### The mean nearest-neighbour distance of Rb2TeO3 (C2/m) as a function of biaxial strain in the (010) plane: locating the target

For Rb2TeO3 (C2/m), we are looking for the biaxial strain in the (010) plane that gives a mean nearest-neighbour distance of 2.2313 Å within 0.0004 Å. Each run is a PET-OMAD-S calculation in UPET. Only -2, -1, 0, +1 and +2 % are open to us as settings for the runs.

At −2 %, the starting point, the result is 2.2254 Å. So far the result is too low. Since stretching a crystal usually moves its atoms apart, we moved to −1 % next, and that gave 2.2259 Å. Since the last step was in the right direction but too short, we pushed on to +1 %, which gives 2.2312 Å. We are now within the tolerance of the target, so no further runs are needed. In total the search took three runs.

Here are all the runs so far, in the order they were made.

| strain (%) | mean nearest-neighbour distance (Å) |
|---|---|
| −2 | 2.2254 |
| −1 | 2.2259 |
| 1 | 2.2312 |